Finding the share of O replaced by Se at which LuVO4 (I4_1/a) reaches a target lattice parameter a

The goal is a lattice parameter a of 5.0664 Å for LuVO4 (I4_1/a), within 0.0080 Å, by adjusting the share of O replaced by Se. The runs below were done with PBEsol in the unnamed plane-wave code. Of all the settings one might want, only 0, 3.12, 6.25 and 12.5 % can actually be computed.

A first run at 3.12 % comes out at 4.9999 Å. This is too low. One run does not show which direction to move in, so the second run is at 12.5 %, giving 5.1226 Å.

The linear estimate from the last two runs is about 8.2 %. The nearest setting I can use is 6.25 %, and it gives 5.0621 Å. That falls within the tolerance around the target, which ends the search.

For reference, the table below lists every run from above in the order they were run.

```
share replaced (%)   a (Å)
3.12                4.9999
12.5                5.1226
6.25                5.0621
```